Which of 8 crystals of space group P4/mmm that contain nickel has a density of states near the Fermi level of 0.404 states/eV per atom, within 0.003 states/eV per atom? We calculate the density of states near the Fermi level for one candidate at a time with LDA in Quantum ESPRESSO 7.5. We used crystal structures relaxed earlier with r2SCAN.

The candidates and their known mean atomic mass are as follows.

```
candidate	mean atomic mass (u)
In4NiAg	104.31
Al3Ni2Pt	65.57
Al4Ni5Cu	46.49
TaAl3Ni2	63.21
In4NiCu	96.92
NbAl3Ni2	48.54
In4NiPd	104.07
TiAl3Ni2	41.03
```

Earlier results for crystals of space group P4/mmm that contain nickel show that those with a higher mean atomic mass mostly have a lower density of states near the Fermi level, which helps guide the choice here. The search opens with Al4Ni5Cu, and its density of states near the Fermi level is 0.453 states/eV per atom. That is too high, so we turn to a crystal with a higher mean atomic mass: TaAl3Ni2, whose mean atomic mass is 63.21 u. It gives 0.386 states/eV per atom. The last result is too low, which points to a crystal with a lower mean atomic mass. For NbAl3Ni2, with 48.54 u, we get 0.404 states/eV per atom. So this crystal is the one sought, found in three runs.